We search 15 crystals of space group P-4m2 for one with a bulk modulus of 241 GPa, give or take 8 GPa, running PET-OMAD-S in UPET for one candidate at a time. For each candidate, the volume per atom is already known from earlier calculations. The table collects these values.

```
candidate,volume per atom (Å³)
MgZnO2,11.9
GaInAs2,25.4
MgZnSe2,24.2
TaAl2W5,15.5
MgHgTe2,33.9
Nb2Fe2SbAs,16.1
Be2TeSe,19.4
NbAl2W5,15.5
Hg2TeSe,31.7
Al2W5Mo,15.2
Cd3HgS4,24.9
Ga3InB2P6,17.6
NaLiHgTe2,30.2
MgZnS2,20.8
Zn6Te5Se,27.0
```

Among crystals of space group P-4m2, a larger volume per atom mostly goes with a lower bulk modulus, according to earlier results. The search uses this to pick candidates.

Hg2TeSe goes first, with a bulk modulus of 45 GPa. We need a higher value and turn to Al2W5Mo, with a smaller volume per atom of 15.2 Å³. It returns 244 GPa. That settles it. This crystal is the one sought, found after two runs.